### Step by step: setting the density of Al3Co (Cu3Au type) with the strain along [111] under uniaxial stress

At which strain along [111] under uniaxial stress does the density of Al3Co (Cu3Au type) reach 4.28 g/cm³? We allow a tolerance of 0.01 g/cm³ and find the answer with PBE calculations in SIESTA. The settings available to us are limited to -3, -1.5, 0, +1.5 and +3 %, so the search has to stay within these values.

As a starting point we choose 0 %, and the calculation gives 4.26 g/cm³.

Let us use what we know from physics. The current value is too low, and stretching a crystal usually lowers its density. That points us toward −3 %, and the calculation gives 4.31 g/cm³.

If we draw a straight line through the last two results, it meets the target at roughly −1.2 %. We take the closest available setting, −1.5 %, and get 4.28 g/cm³.

We have reached 4.28 g/cm³ within the tolerance, and the search ends here.